### Finding the pressure at which FeNi (P4/mmm) reaches a target mean nearest-neighbour distance

At what pressure is the mean nearest-neighbour distance of FeNi (P4/mmm) 2.418 Å, to within 0.003 Å? We find out with PET-OMat-S calculations in UPET 0.3.1. Runs are possible only at 0, 3, 6 and 9 GPa.

A run at 0 GPa opens the search with 2.503 Å. The current result is too high. It is known that pressure usually brings the atoms closer together. This points to 3 GPa, which gives 2.486 Å. The result moves closer but still misses the target. A run further on, at 9 GPa, gives 2.409 Å. The results at 3 GPa and 9 GPa bracket the target, so 6 GPa, between them, comes next and gives 2.416 Å. The value falls within the tolerance. No further run is needed.